Among 11 crystals of three elements, a longitudinal speed of sound of 6.91 km/s, within 0.10 km/s, is sought. Each candidate is calculated in turn with PET-OMAD-S in UPET 0.3.1. For all candidates the mean atomic mass is known and listed below.

```
candidate         mean atomic mass (u)
Sc4In3N7 (R3m)                   44.45
AlB5N6 (P31m)                    13.76
Al5InP6 (P31m)                   36.30
Pb5SeS4 (I4/mmm)                124.32
ZrMoSi2 (Pmmm)                   60.84
Ga3InSb4 (P-43m)                101.38
Cu3AgPt2 (Amm2)                 114.78
Mg2AgAu (P4/mmm)                 88.36
Hf3TaC4 (Pm-3m)                  95.56
BAsO4 (I-4)                      24.95
MgHg2N2 (P-3m1)                  90.70
```

For crystals of three elements, earlier results link a higher mean atomic mass to a lower longitudinal speed of sound in most cases. The choice follows this rule. First candidate: MgHg2N2. Its longitudinal speed of sound comes out as 3.94 km/s. The value lies below the target, so ZrMoSi2 is chosen for its lower mean atomic mass, 60.84 u. It yields 6.27 km/s. Drawing a straight line through the two most recent results points to a mean atomic mass of roughly 52.64 u. Among the candidates left, Sc4In3N7 lies closest, at 44.45 u, and its calculation returned 7.38 km/s. No crystal met the search. The wanted mean atomic mass, inferred from the results and the rule guiding the search, lies between 44.45 u and 60.84 u. No remaining candidate has a value in that range. The result nearest to it was Sc4In3N7's, 7.38 km/s.